Search over pressure for a target mean nearest-neighbour distance of Ni2SbAs (P-6m2)

The task is to find the pressure at which the mean nearest-neighbour distance of Ni2SbAs (P-6m2) reaches 2.4950 Å, within 0.0020 Å. This is determined by calculations with PBE in VASP. Calculations are available only at the following settings: 0, 2, 4 and 8 GPa.

The search starts at 8 GPa, with a result of 2.4480 Å. The current result is too low. Since pressure usually brings the atoms closer together, the next run uses 4 GPa, on the side this indicates. It gives 2.4694 Å. A straight line through the last two runs reaches the target at about −0.8 GPa. The nearest available setting is 0 GPa, which gives 2.4941 Å. The deviation from the target is within the tolerance, which ends the search.